We search for the pressure at which the mean nearest-neighbour distance of FeNi (P4/mmm) reaches 2.4135 Å within 0.0010 Å, using EAM calculations in LAMMPS. The available settings are limited to 0, 5, 10 and 15 GPa.

The first run, at 0 GPa, gives 2.4298 Å.
So far the result is too high. From physics, pressure usually brings the atoms closer together. This points to 5 GPa, and the run gives 2.4209 Å.
A straight line through the last two runs reaches the target at about 9.2 GPa. The nearest available setting is 10 GPa, which gives 2.4133 Å.
The search therefore ends after three runs, since the result falls within the tolerance.

We summarize all of these runs in the table below, listed in the order in which they ran.

```
pressure (GPa)  mean nearest-neighbour distance (Å)
0                                            2.4298
5                                            2.4209
10                                           2.4133
```